# The mean nearest-neighbour distance across crystals of space group I422 and the search for a target value

Among 9 crystals of space group I422, we look for a mean nearest-neighbour distance of 2.704 Å, within 0.020 Å, and run WC in SIESTA on one candidate at a time.

The table lists the mean atomic mass of each candidate, which is already known.

| candidate | mean atomic mass (u) |
|---|---|
| Al4CuPt | 61.1 |
| Na4MgCd | 38.1 |
| In4CuAg | 105.1 |
| In4CuAu | 120.0 |
| In4CuPd | 104.9 |
| In4NiCu | 96.9 |
| Na4MgAg | 37.4 |
| Na4MgAu | 52.2 |
| Na4MgCu | 30.0 |

The choice follows a trend in earlier results for crystals of space group I422: a higher mean atomic mass usually comes with a smaller mean nearest-neighbour distance.

The search starts with Na4MgCu and yields 3.053 Å. Since the value lies above the target, we choose a higher mean atomic mass and calculate In4NiCu (96.9 u), which gives 2.718 Å. With this result the search finds its crystal and stops after two runs.